### Tuning the in-plane stress of Nb2N (P-31m) by biaxial strain in the (0001) plane

The aim of this search is to find the biaxial strain in the (0001) plane at which the in-plane stress of Nb2N (P-31m) reaches -4.22 GPa, within 0.80 GPa. Each setting is checked by a calculation with PET-OMAD-S in UPET 0.3.1. The available settings are -2.4, -1.2, +1.2 and +2.4 %, and runs at any other setting are not possible.

Starting at +1.2 %, the workflow obtains 3.63 GPa. It is known that more stretching needs more tensile stress. With the value so far too high, the workflow continues on the side this indicates and calculates -1.2 %, which yields -4.04 GPa. The result is within the tolerance, so the workflow accepts it and stops the search.